Among 11 films with (010) faces, we look for an ionisation energy of 4.899 eV. A deviation of up to 0.070 eV is accepted. Candidates are calculated one by one with PBEsol, using GPAW 26.7.0. We already know the mean nearest-neighbour distance of every candidate from earlier calculations. Here they are.

```json
[
  {"candidate": "Al3GaS6(010)", "crystal structure": "Cm", "film": "3.6 Å", "mean nearest-neighbour distance (Å)": 2.2216},
  {"candidate": "Ge2SeS(010)", "crystal structure": "Cm", "film": "7.7 Å", "mean nearest-neighbour distance (Å)": 2.4830},
  {"candidate": "Ge5Te2Se2S(010)", "crystal structure": "Cm", "film": "8.0 Å", "mean nearest-neighbour distance (Å)": 2.5950},
  {"candidate": "In4AsP3(010)", "crystal structure": "Cm", "film": "4.2 Å", "mean nearest-neighbour distance (Å)": 2.4938},
  {"candidate": "BaSnS2(010)", "crystal structure": "–", "film": "12 Å, Ba at the surface", "mean nearest-neighbour distance (Å)": 2.6844},
  {"candidate": "YScInN3(010)", "crystal structure": "Imm2", "film": "7.0 Å", "mean nearest-neighbour distance (Å)": 2.2713},
  {"candidate": "GeSnO4(010)", "crystal structure": "Cmmm", "film": "13.1 Å", "mean nearest-neighbour distance (Å)": 1.9362},
  {"candidate": "Ga2Se3(010)", "crystal structure": "Cc", "film": "11.7 Å", "mean nearest-neighbour distance (Å)": 2.3789},
  {"candidate": "Hg6Te5Se(010)", "crystal structure": "Cm", "film": "6.8 Å", "mean nearest-neighbour distance (Å)": 2.7277},
  {"candidate": "GaInAs2(010)", "crystal structure": "Cm", "film": "6.2 Å", "mean nearest-neighbour distance (Å)": 2.5059},
  {"candidate": "AlGaS3(010)", "crystal structure": "C2/m", "film": "3.6 Å", "mean nearest-neighbour distance (Å)": 2.2330}
]
```

In films with (010) faces, mean nearest-neighbour distance and ionisation energy mostly move in opposite directions: a larger mean nearest-neighbour distance goes with a lower ionisation energy. Earlier results show this, and we use it here.

1. We start with AlGaS3(010). The result is 5.663 eV.
2. Above the target. Next candidate: Ga2Se3(010), with a larger mean nearest-neighbour distance of 2.3789 Å. Result: 5.397 eV.
3. A straight line through the last two results reaches the target at a mean nearest-neighbour distance near 2.6521 Å. The closest candidate still left is BaSnS2(010) (2.6844 Å), which gives 3.762 eV.
4. A straight line through the last two results puts the target at a mean nearest-neighbour distance of about 2.4720 Å. Of the remaining candidates, Ge2SeS(010) comes nearest (2.4830 Å). It gives 4.901 eV.

So the search ends with this crystal, close enough to 4.899 eV.